The share of N replaced by C is varied until the lattice parameter a of BN (wurtzite) comes to 2.5618 Å, within 0.0008 Å. The runs use PET-OMat-S in UPET. The search is limited to the settings 0, 4.17, 6.25 and 12.5 %, since runs are possible there and nowhere else.

The first run, at 0 %, gives 2.5543 Å. The result of the first run, taken at an end of the available settings, is too low. This leaves the settings on one side only. With 6.25 %, the calculation gives 2.5656 Å. Drawing a straight line through the last two results puts the target near 4.1 %. The next run is at 4.17 %, the nearest setting available, and gives 2.5623 Å. That meets the target within the tolerance, so the search finishes with three runs.

The table below lists every run described above, in the order in which it was made.

```
share replaced (%),a (Å)
0,2.5543
6.25,2.5656
4.17,2.5623
```